### Finding the pressure at which MgAg (CsCl type) reaches a target maximum zone-centre phonon frequency without LO shift

The task is to tune the pressure for MgAg (CsCl type) until its maximum zone-centre phonon frequency without LO shift is 215.7 cm⁻¹, give or take 2.0 cm⁻¹. Each run is an LDA calculation in ABINIT 10.8.3. The setting is limited to a fixed set. It can take 0, 2.5, 5 and 10 GPa, and nothing in between.

We start at 2.5 GPa. The result is 228.3 cm⁻¹.
The value is too high. We do not yet know the direction, so we try 10 GPa. This gives 259.0 cm⁻¹.
A straight line through the last two runs reaches the target at about −0.6 GPa. The nearest available setting is 0 GPa. It gives 216.0 cm⁻¹.
This meets the target of 215.7 cm⁻¹. The search took three runs.